Among 10 crystals of four elements, I look for a Debye temperature of 465.01 K within 10.00 K. Each candidate is calculated in turn with SevenNet-0 in SevenNet 0.13.0. The following table lists the mean atomic mass of all candidates, which is known beforehand.

```
candidate    structure  mean atomic mass (u)
Mg2Al3InO8          Cm                    27
MnFeCo3Ni3        R-3m                    58
Sc2SnPbO6           R3                    51
CaSnSO2         P4/mmm                    45
HfTi2TaO8         C2/m                    49
NaLiTa2O6         Cmmm                    49
Mg2SiGeSe6          R3                    62
Mg2ZnCd3Se6       P2/m                    77
Ti2NiPtGe2       P-4m2                    82
V2ZnCdO7            C2                    36
```

I guide the selection by a trend seen in earlier results for crystals of four elements: a higher mean atomic mass mostly comes with a lower Debye temperature. I start with MnFeCo3Ni3, whose Debye temperature comes out as 347.08 K. The result falls short of the target. I therefore choose CaSnSO2, whose mean atomic mass is lower at 45 u, and obtain 467.22 K. This crystal matches the target of 465.01 K within the tolerance, so it is the one I was looking for. The search took two runs.